The question here: at what pressure does the volume per atom of AuPdSn8 (C222) reach 24.6 Å³, within 0.1 Å³? We answer it with PBE calculations in GPAW. In this set of calculations, runs are possible at 0, 2, 4 and 8 GPa and nowhere in between.

The first run, at 0 GPa, gives 25.5 Å³. So far the result is too high. We know that pressure lowers the volume per atom. That points us to 4 GPa, and this run gives 23.9 Å³. A straight line through the last two runs reaches the target at about 2.2 GPa. The nearest available setting is 2 GPa, and it gives 24.6 Å³. This lands close enough to 24.6 Å³, and we stop.